For TiWPC (R3m), the density depends on biaxial strain in the (10-10) plane. The aim is a value of 8.86 g/cm³, within 0.02 g/cm³. The calculations are done with PET-MAD-S 1.6 in UPET. The settings at which a calculation may be performed are restricted to 0, +1.2, +2.4 and +3.6 %.

The first run is at +3.6 %. It gives 8.61 g/cm³. So far the result was too low. It is known that stretching a crystal usually lowers its density. That pointed to +2.4 % as the next setting. The run gave 8.73 g/cm³. A straight line through the last two runs reaches the target at about +1.1 %. The nearest available setting is +1.2 %. It gives 8.86 g/cm³. The target is 8.86 g/cm³, and this is within the tolerance. We stop here.